For B3PN2 (Imm2), we looked for the strain along [100] under uniaxial stress at which the band gap was 1.649 eV, give or take 0.020 eV. We ran mBJ in VASP at one setting after another. We did not relax the structures in this step. They had already been relaxed with r2SCAN. We could only run calculations at -1.6, -0.8, 0, +0.8 and +1.6 %, so we limited the search to these settings.

We started at -1.6 % and got 1.442 eV. We had started at one end of the range, and the result there was already too low. Because no setting lay further out on that side, the search could only continue in the other direction. The next run used -0.8 % and returned 1.578 eV. We had moved the right way but not far enough. The next run, further on at +0.8 %, gave 1.806 eV. A straight line through the last two runs reached the target at about -0.30 %. The nearest setting available was 0 %, which gave 1.700 eV. Neither -0.8 % nor 0 % gave a result within the tolerance, although the target of 1.649 eV fell between them, and no setting lay between these two. The best we could do was 0 %, at 1.700 eV. Drawing a straight line between the two results, we estimated that the target would be reached at about -0.33 %.